There are 9 crystals of space group P3m1 to choose from. We want one with an estimated Vickers hardness of 5.5 GPa, give or take 0.3 GPa. Each candidate is calculated in turn with PET-MAD-S 1.6 in UPET 0.3.1. Earlier calculations give the bulk modulus of each candidate. The table lists them.

| candidate | bulk modulus (GPa) |
|---|---|
| GaIn2Sb2P | 49.7 |
| AlGaBN3 | 230.4 |
| Al4PN3 | 153.1 |
| Ga3In2BSb6 | 48.9 |
| SiSnC | 107.8 |
| Al8Sb3As2P3 | 65.0 |
| GaIn5Sb6 | 44.0 |
| GaIn2AsP2 | 63.7 |
| Al2In4Sb5P | 48.0 |

Earlier results give a useful hint, at least for crystals of space group P3m1. The bulk moduli and estimated Vickers hardnesses mostly move together. So a candidate with a higher bulk modulus likely has a higher estimated Vickers hardness.

The search begins with Ga3In2BSb6. The calculation gives 4.0 GPa.

That is too low. So the next crystal should have a higher bulk modulus. We pick Al8Sb3As2P3, with 65.0 GPa. It gives 5.4 GPa.

That matches the target of 5.5 GPa. The search ends here, after two runs.